The question addressed by these r2SCAN calculations in VASP 6.6.1 is at which biaxial strain in the (0001) plane the band gap of MgZn2CdO4 (P3m1) equals 0.404 eV, within a tolerance of 0.006 eV. Runs can be performed at 0, +0.75, +1.5 and +2.25 %, and at no settings in between.

The first run, at 0 %, gives 0.320 eV.

The opening run sat at one end of the available settings, and the value it produced was too low. The remaining candidates all lie on one side, so +1.5 % comes next. Its result is 0.402 eV. The value is close enough to the target, and the search ends after two runs.